**Search over strain along [0001] under uniaxial stress for a wanted minimum direct gap of GaN (wurtzite)**

This search looked for the strain along [0001] under uniaxial stress that brought the minimum direct gap of GaN (wurtzite) to 1.827 eV, with a tolerance of 0.010 eV, using LDA in CP2K. Calculations could be carried out only at -1.6, -0.8, 0, +0.8 and +1.6 %.

The search began at 0 %, which gave 1.974 eV.

As the value exceeded the target and one run could not show the direction, a second run was made at +0.8 %. It returned 1.903 eV.

The last two runs, joined by a straight line, pointed to about +1.66 %. At +1.6 %, the closest available setting, the result was 1.828 eV.

This was within the tolerance of the target, and the search ended after three runs.

The table below lists every run described above, in the order in which it was carried out.

```
strain (%)  minimum direct gap (eV)
0                             1.974
0.8                           1.903
1.6                           1.828
```